### Required biaxial strain in the (0001) plane for a target volume per atom in Ti4C3N (R-3m)

For Ti4C3N (R-3m), which biaxial strain in the (0001) plane gives a volume per atom of 9.669 Å³ within 0.010 Å³? Calculations with GFN1-xTB in tblite answer this. The run grid is fixed at -2.25, -1.5, -0.75 and 0 %. Points between these settings cannot be run.

The first run is at -1.5 %. It gives 9.488 Å³.
Current result: too low. From physics, stretching a crystal usually gives it more volume. So the search moves to -0.75 %. Result: 9.576 Å³.
The last two points, joined by a straight line, hit the target near +0.04 %. Next run: 0 %. Result: 9.665 Å³.
This falls within the tolerance, and the search is done.